The aim is to find the biaxial strain in the (010) plane at which Nb2O5 (Pmmn) reaches a minimum direct gap of 2.49 eV, to within 0.02 eV. We use PBE calculations, run in SIESTA 5.4.2. The crystal structures used here had been relaxed beforehand with PBEsol. Calculations are only available at the following settings: -3, -2, -1 and 0 %.

Our first run is at 0 % and gives 2.84 eV. A first run at the outermost setting gave a value that was too high. The only way to go from there is toward the other end, so we tried -1 % next and got 2.74 eV. Following a straight line through the last two runs, the target falls at about -3.5 %. So the next run is at -3 %, the nearest available setting, giving 2.49 eV. With that, the result is within the tolerance and the search is done.

For reference, here are all the runs described above, in the order we made them.

```
strain (%)  minimum direct gap (eV)
0                              2.84
-1                             2.74
-3                             2.49
```